I looked for the strain along [0001] under uniaxial stress at which NiSb (NiAs type) has a maximum zone-centre phonon frequency without LO shift of 261.73 cm⁻¹, allowing 2.00 cm⁻¹ either way, using LDA in CP2K. The calculations can only be carried out at -2, -1, 0, +1 and +2 %, so the answer is limited to these settings.

The first run, at +1 %, gave 255.98 cm⁻¹. This value is too low. As one run does not show which way to go, I tried -1 % next, which gave 277.93 cm⁻¹. With the target between the values at -1 % and +1 %, I chose 0 % in between. It gave 266.79 cm⁻¹. The search ends without a suitable setting. Between the neighbouring settings 0 % and +1 %, the results enclose 261.73 cm⁻¹, yet both fall outside the tolerance. The nearest is 0 %, at 266.79 cm⁻¹, and linear interpolation places the target at roughly +0.5 %.